The band gap of TiSiN2O (Cc) is to be brought to 2.885 eV, within 0.010 eV, by choosing the biaxial strain in the (010) plane. r2SCAN calculations in GPAW 26.7.0 are used. The possible settings are -1.2, 0, +1.2 and +2.4 %. Values between them were not calculated.

The first run, at +1.2 %, gives 2.754 eV. This is too low. One run does not show which way to go. A second run is made at −1.2 %. It gives 2.880 eV. This is close enough to the target. The search took two runs in all.